## Finding the biaxial strain in the (0001) plane that gives PdPt (R-3m) the wanted Fermi velocity

The question is simple to state: what biaxial strain in the (0001) plane gives PdPt (R-3m) a Fermi velocity of 3.54 ×10⁵ m/s, to within 0.01 ×10⁵ m/s? Calculations with PBE in CP2K 2026.2 provide the answer. I can only run the calculation at the following settings: -3, -2, -1 and 0 %.

My first run is at -2 %. The result is 3.42 ×10⁵ m/s. The value so far is too low, but I do not yet know which way to go. A second run at -1 % gives 3.34 ×10⁵ m/s. Fitting a straight line through the two latest runs, I estimate -3.5 %. At -3 %, the closest setting available, the value is 3.54 ×10⁵ m/s. With this I have reached 3.54 ×10⁵ m/s within the tolerance, after three runs in all.